**The band gap of Ga2AsP (P3m1) as a function of biaxial strain in the (0001) plane**

We searched for the biaxial strain in the (0001) plane that brought the band gap of Ga2AsP (P3m1) to 1.220 eV, to within 0.020 eV, using HSE06@PBE calculations in GPAW 26.7.0. All crystal structures had been relaxed beforehand using PBEsol. Only a fixed set of settings was available for the simulations: 0, +0.8, +1.6 and +2.4 %.

Starting at 0 %, the calculation returned 1.616 eV. An extreme setting opened the search and produced a value above the target. The next step therefore went the only way left, to +0.8 %, where the result was 1.480 eV. A straight line through the last two runs reached the target at about +2.33 %. The nearest available setting was +2.4 %, which gave 1.211 eV. This matched 1.220 eV closely enough, and the search was complete.

The table that follows records all the runs in the order they took place.

| strain (%) | band gap (eV) |
|---|---|
| 0 | 1.616 |
| 0.8 | 1.480 |
| 2.4 | 1.211 |